Among 13 crystals that contain samarium, we search for one whose net spin moment per atom is 1.69 μB within 0.05 μB. The candidates are calculated one by one with PBEsol, using VASP 6.6.1. The candidates and their density of states near the Fermi level, as known from earlier calculations, are these:

| candidate | DOS within 0.2 eV of the Fermi level (states/eV per atom) |
|---|---|
| SmBiTe (P4/nmm) | 3.28 |
| Sm2O3 (P-3m1) | 2.50 |
| SmTi2AlN (P4/mmm) | 1.88 |
| SmIn5Rh (P4/mmm) | 1.69 |
| SmBi (rock salt) | 6.06 |
| SmAgO3 (cubic perovskite) | 1.71 |
| LaSmPt2Rh2 (Imm2) | 2.08 |
| LaSmCu2Rh2 (Imm2) | 1.92 |
| LaSmCl6 (P-6) | 1.08 |
| RbSmS2 (R-3m) | 1.98 |
| SmIn2FeNi (I-4m2) | 2.46 |
| SmClO (P4/nmm) | 2.38 |
| SmPTe (P4/nmm) | 3.47 |

Earlier results for crystals that contain samarium show that those with a higher density of states near the Fermi level mostly also have a larger net spin moment per atom. We used this to guide the choice of candidates.

We start with LaSmCu2Rh2, which gives 0.96 μB. To bring the value up, we take SmPTe, which has a higher density of states near the Fermi level (3.47 states/eV per atom). This gives 1.76 μB. A linear estimate from the last two results gives a density of states near the Fermi level of about 3.33 states/eV per atom. The closest remaining candidate is SmBiTe, at 3.28 states/eV per atom. It gives 1.81 μB. Against expectation, SmBiTe took us further from the target. The density of states near the Fermi level is clearly not the only factor, so we keep searching. To bring the value down, we take Sm2O3, which has a lower density of states near the Fermi level (2.50 states/eV per atom). This gives 2.00 μB. With Sm2O3 the value went the wrong way, contrary to the rule of thumb. This shows that the density of states near the Fermi level alone does not decide the result, and the search goes on. Since the value is too high, the next choice is RbSmS2, with a lower density of states near the Fermi level of 1.98 states/eV per atom. Its result is 1.25 μB. The next candidate is chosen with a straight line through the last two results, which meets the target at a density of states near the Fermi level of about 2.29 states/eV per atom. This is closest to SmClO (2.38 states/eV per atom), which gives 1.67 μB. That matches the target of 1.69 μB, and the search stops after six runs.